The question here is at which share of Sb replaced by Bi the ionisation energy of Sb2Se3 (single layer) reaches 5.333 eV, within 0.030 eV. We answer it with PBE+D3(BJ) calculations in CP2K. Structural relaxation had been done separately, with PBEsol, prior to the calculations reported here. Only the settings 0, 16.7, 66.7 and 100 % were available for the runs.

A first calculation at 16.7 % gives a value of 5.413 eV. This is too high, and a single run does not show which way to go. A second run at 66.7 % gives 5.596 eV. Moving the other way, to 0 %, gives 5.332 eV. The search is therefore complete after three runs. Between the runs, the interpolated setting for exactly 5.333 eV is about 0.2 %.